### A target extinction coefficient at 193 nm among crystals of space group P4/mmm

The question here is which of 8 crystals of space group P4/mmm has an extinction coefficient at 193 nm of 2.189, within 0.070. The extinction coefficient at 193 nm is calculated for one candidate at a time with mTASK in VASP. All calculations start from structures relaxed earlier with r2SCAN.

From earlier calculations, the band gap is available for every candidate. These values appear in the table that follows.

\begin{tabular}{lr}
\hline
candidate & band gap (eV) \\
\hline
SrCaZr2O6 & 4.9 \\
CaMg2SbN & 1.2 \\
SrCaSn2O6 & 3.1 \\
CaMg2PN & 1.7 \\
SrCaRu2O6 & 0.0 \\
CaMg2AsN & 1.4 \\
CaMg2BiN & 0.9 \\
CdHgS2 & 0.0 \\
\hline
\end{tabular}

Among crystals of space group P4/mmm, a larger band gap has mostly gone with a lower extinction coefficient at 193 nm in earlier results, and the choice of candidates follows this.

Starting with SrCaZr2O6, the calculation gives 0.356. Too low a result points to a smaller band gap, and CaMg2AsN, at 1.4 eV, is calculated next, yielding 1.856. The last two results, joined by a straight line, point to a band gap of about 0.6 eV. With 0.9 eV, CaMg2BiN comes closest of the remaining candidates. Its result is 2.154. After three runs, CaMg2BiN is found to meet the target of 2.189 with 2.154.